This search goes through 14 crystals that contain indium one at a time, calculating the density with r2SCAN in the unnamed plane-wave code, until one reaches 5.46 g/cm³ within 0.08 g/cm³.

For guidance, the known mean atomic mass of each candidate:

```
candidate            mean atomic mass (u)
In2BAs3 (P3m1)                      77.54
La3In (Cu3Au type)                 132.89
In2Pt (Fm-3m)                      141.57
In3SbAs2 (P3m1)                    102.68
InSb3 (Fm-3m)                      120.03
In2Sb (P6_3/mmc)                   117.13
In4BiP3 (I-42m)                     95.15
GaIn3As4 (I-42m)                    89.23
In3Se (Cu3Au type)                 105.86
Ga3InAs4 (P-43m)                    77.96
InSe2 (cubic Laves)                 90.92
InGaZnO4 (R3m)                      44.85
In2Sb (P4/nmm)                     117.13
Ti3In (Cu3Au type)                  64.61
```

Earlier results for crystals that contain indium show that those with a higher mean atomic mass mostly have a higher density, which guides the choice here.

The calculation for InSe2, the first candidate, gives 5.99 g/cm³. Above target, hence a candidate with a lower mean atomic mass: Ga3InAs4, with 77.96 u, giving 5.37 g/cm³. Too low. Moving to a higher mean atomic mass, we try GaIn3As4 (89.23 u), which gives 5.50 g/cm³. This crystal meets the target of 5.46 g/cm³, so no further candidates need checking.